**Identifying a crystal with a set band gap among crystals that contain boron**

One at a time, 15 crystals that contain boron are calculated with r2SCAN in VASP until one gives a band gap of 1.098 eV within 0.100 eV. All structures had previously been relaxed at the PBE level. For every candidate, mean atomic mass is known in advance:

\begin{tabular}{lrr}
\hline
candidate & structure & mean atomic mass (u) \\
\hline
LaPt2B2C & I4/mmm & 93.78 \\
B3AsN2 & Imm2 & 22.56 \\
Al2BN3 & Immm & 17.80 \\
YCo2B2 & I4/mmm & 45.68 \\
InBSb2 & R3m & 92.29 \\
CaPbB4C4 & I422 & 33.86 \\
Sc4Ga3BN8 & Pm & 31.99 \\
Al2B2SbN3 & Amm2 & 29.92 \\
FePtB2 & Amm2 & 68.14 \\
GaInBN3 & P3m1 & 39.56 \\
ScB2 & P6/mmm & 22.19 \\
MnCoB2 & I-4m2 & 33.87 \\
Y2Al3BN6 & P3m1 & 29.47 \\
GaInBN3 & Cm & 39.56 \\
RbBH4 & F-43m & 16.72 \\
\hline
\end{tabular}

For crystals that contain boron, earlier results show that a higher mean atomic mass mostly goes with a smaller band gap. This trend guides the choice of the next candidate.

For Al2BN3, the first candidate, the calculated band gap is 2.726 eV.

Next is GaInBN3 (P3m1), whose mean atomic mass of 39.56 u is higher. Its result is 1.041 eV.

Since this agrees with the target of 1.098 eV, the search ends with this crystal.